Which of 9 crystals of space group P321 has a band gap of 1.2 eV, within 0.1 eV? We calculate the band gap for one candidate at a time, with r2SCAN in GPAW.

We start from the formation energy values of the candidates, which come from earlier calculations:

```
candidate,formation energy (eV/atom)
GeSnO4,-1.522
SnCO4,-0.788
HfGeO4,-2.498
Si3SnC2,0.324
ZrSiO4,-3.114
SiCO4,-1.700
HfSiO4,-3.106
TiSiO4,-3.023
TiGeO4,-2.414
```

Among crystals of space group P321, a higher formation energy mostly goes with a smaller band gap, according to earlier results. This helps us choose. First comes SiCO4: 6.5 eV. That is too high, so the next crystal should have a higher formation energy: Si3SnC2, with 0.324 eV/atom. It gives 1.2 eV. That matches 1.2 eV closely enough, and we have found our crystal.